I looked among 8 crystals that contain scandium for a degree of spin polarisation near the Fermi level of 12.31 %, within 2.00 %. The degree of spin polarisation near the Fermi level was calculated for one candidate after another, with r2SCAN in the unnamed plane-wave code. For each candidate, the mean nearest-neighbour distance is already known from earlier calculations. I collect these values in the following table.

```
candidate    structure  mean nearest-neighbour distance (Å)
Sc2InCo         P4/mmm                                 2.85
Sc2Zn4FeGe2     I4/mmm                                 2.60
Sc2AlCo         P4/mmm                                 2.79
Sc2GaCo         P4/mmm                                 2.79
Sc2V2SiGe         P4mm                                 2.62
ScRuBi2O6       P4/mmm                                 2.14
ScTiO3            R-3c                                 2.01
Sc6Cr2CN         Fm-3m                                 2.44
```

For crystals that contain scandium, earlier results indicate that a larger mean nearest-neighbour distance mostly goes with a smaller value of degree of spin polarisation near the Fermi level, and I chose the candidates with this in mind.

A first run for Sc2InCo gives 2.35 %. That is too low, so I turned next to a crystal with a smaller mean nearest-neighbour distance: Sc2AlCo, whose mean nearest-neighbour distance is 2.79 Å. It gives 12.18 %. This crystal meets the target of 12.31 %, and I ended the search here.